This entry records the search for a crystal, among 10 crystals of three elements, with a minimum direct gap of 1.789 eV, within 0.100 eV. The minimum direct gap is calculated with mBJ in VASP 6.6.1, one candidate at a time. The calculations start from structures that had already been relaxed at the r2SCAN+D3(BJ) level. The mean atomic mass of each candidate is already known and is listed below.

```
candidate        mean atomic mass (u)
BiSbS3 (Cm)                     85.38
InSbSe3 (R3m)                   94.70
Al4Se3S (P3m1)                  47.11
ZnH6C2 (P2_1/c)                 10.61
AlB7N8 (Cm)                     13.42
WMo3S8 (Pmm2)                   60.68
HfPtSe4 (P2/m)                 114.91
WTeSe (P6_3mc)                 130.14
In2Se2S (P-3m1)                 83.93
CdSnO2 (P4mm)                   65.78
```

In earlier results for crystals of three elements, those with a higher mean atomic mass have, for the most part, a smaller minimum direct gap. The selection of candidates takes this into account.

The initial calculation, for ZnH6C2, returns 5.955 eV. Too high, so WTeSe is tried next, with a higher mean atomic mass of 130.14 u. Its result is 1.347 eV. A linear estimate from the two most recent results places the target near a mean atomic mass of 118.67 u. The closest remaining candidate is HfPtSe4 (114.91 u), which yields 1.044 eV. Contrary to expectation, HfPtSe4 gives a value further from the target. The mean atomic mass is evidently not the only factor, and the search proceeds. With the value too low, InSbSe3 is chosen next for its lower mean atomic mass of 94.70 u. The calculation returns 0.919 eV. The result for InSbSe3 runs against the expected trend, moving away from the target. The mean atomic mass therefore offers only partial guidance, and the search continues. With the value too low, CdSnO2 is chosen next for its lower mean atomic mass of 65.78 u. The calculation returns 1.739 eV. This lies within the tolerance around the target of 1.789 eV, so this crystal is the one sought. The search required five runs.